This section identifies which of 15 crystals that contain antimony has a density of 7.04 g/cm³, within 0.10 g/cm³. We calculated candidates one by one with r2SCAN+D3(BJ) in VASP. Below, the candidates are listed with their known mean atomic mass.

| candidate | structure | mean atomic mass (u) |
|---|---|---|
| Sb2Te3 | R-3m | 125 |
| Sb2Se5 | C2/m | 91 |
| Al2In2SbN3 | P3m1 | 56 |
| GaSbTeSe2 | P3m1 | 95 |
| In3SbTe6 | R3m | 123 |
| Ga2SbAs | P-4m2 | 84 |
| BiSb3Te5Se | Cm | 129 |
| In2SbI | P6_3mc | 120 |
| Sb2Te | P-3m1 | 124 |
| SbAs3Te4Se2 | Pm | 101 |
| PbSb | P4/mmm | 164 |
| TaSbC2 | P6_3mc | 82 |
| Sb4Te5Se | P2/m | 120 |
| SbSCl | Pnma | 63 |
| BiSbTe3 | P2/m | 143 |

We guided the choice by a trend seen in earlier results for crystals that contain antimony. Those with a higher mean atomic mass mostly show a higher density. For In2SbI, the first candidate, the density is 4.92 g/cm³. The result falls short of the target. PbSb, with its higher mean atomic mass of 164 u, gives 8.90 g/cm³. The linear estimate for the mean atomic mass is 143 u. Among those left, BiSbTe3 is closest, at 143 u. Its value is 6.99 g/cm³. The result is within the tolerance, so the search ends with this crystal after three runs.